# Determination of the shear strain between [001] and [110] at which SiC (zinc blende) attains a prescribed mean nearest-neighbour distance

Calculations with MEAM, performed with LAMMPS, are used to establish at which shear strain between [001] and [110] the mean nearest-neighbour distance of SiC (zinc blende) comes to 1.882 Å within 0.001 Å. The settings open to calculation are restricted to 0, +1.5, +3 and +4.5 %.

A value of 1.872 Å results from the first run, at +4.5 %. The first run was made at the outermost setting available, and the value it gave lies below the target. Only settings on one side therefore remain, and the next run is made at +3 %, which gives 1.877 Å. If the last two runs are joined by a straight line, the target is reached at about +1.5 %. The nearest setting that can be used is +1.5 %, where the value is 1.882 Å. Since this falls within the tolerance, the search is complete, three runs having been made.

The following table records all of the runs described above, in chronological order.

```
strain (%)  mean nearest-neighbour distance (Å)
4.5                                       1.872
3                                         1.877
1.5                                       1.882
```